For Zr (hcp), the strain along [11-20] under uniaxial stress is sought at which the volume per atom amounts to 22.522 Å³, with a tolerance of 0.010 Å³. Calculations with PBEsol in Quantum ESPRESSO serve to find it. The settings open to calculation are restricted to -1, 0, +1 and +2 %.

A first calculation is made at 0 %, giving 22.455 Å³.

Because the current result is too low and stretching a crystal usually gives it more volume, the search proceeds to +2 %. The value found there is 22.581 Å³.

A straight line drawn through the last two points meets the target at about +1.1 %. The next run is carried out at the nearest available setting, +1 %, with the result 22.524 Å³.

The tolerance is thereby met, and no further runs are needed.